Suppose we want the band gap of GaS (P6_3/mmc) to be 1.78 eV, give or take 0.04 eV. What number of layers is needed? Calculations with revPBE+D3, using GPAW, will tell us. These calculations start from crystal structures that had been relaxed with another method, namely PBE+D3(BJ). You cannot pick any setting you like, though. A run can be carried out at 1, 2, 3 and 4 layers only.

The first run, at 2 layers, gives 2.14 eV. Since the result is too high and one point tells us nothing about the direction, we add a run at 1 layer. This gives 2.59 eV. The result moved away from the target, so we turn round and try 3 layers, which gives 1.92 eV. Since the last step did not go far enough, we carry on in the same direction to 4 layers and obtain 1.79 eV. That is close enough. The answer is 4 layers, giving 1.79 eV, found in four runs.